**Screening films with (11-20) faces by ionisation energy**

We have 10 films with (11-20) faces. We want one whose ionisation energy is 4.969 eV, give or take 0.060 eV. Candidates are calculated one by one with r2SCAN in VASP 6.6.1.

The table shows the band gap for every candidate, taken from earlier calculations.

| candidate | crystal structure | film | band gap (eV) |
|---|---|---|---|
| In4CdSb4S(11-20) | R3m | 9.1 Å | 1.2 |
| CsCd4P3(11-20) | R-3m | 6.5 Å | 0.5 |
| NaS(11-20) | P6_3/mmc | 8.9 Å | 1.8 |
| NaCrSe2(11-20) | R-3m | 7.3 Å | 0.4 |
| Y2ScAlO6(11-20) | P-6m2 | 3.5 Å | 4.1 |
| Si6GeC(11-20) | R3m | 3.7 Å | 0.7 |
| ZnPbS2(11-20) | R3m | 3.9 Å | 2.3 |
| InBiTe2(11-20) | R-3m | 4.5 Å | 0.7 |
| In2AsP(11-20) | P3m1 | 4.2 Å | 2.2 |
| Si2Ge3Sn(11-20) | P3m1 | 4.1 Å, H-capped | 2.3 |

Among films with (11-20) faces, a larger band gap mostly goes with a higher ionisation energy. We use this to choose the next candidate. The first candidate is NaCrSe2(11-20). Its ionisation energy comes out at 4.594 eV. That is too low. So we pick a crystal with a larger band gap: In4CdSb4S(11-20), whose band gap is 1.2 eV. It gives 4.961 eV. This crystal meets the target of 4.969 eV. The search is complete.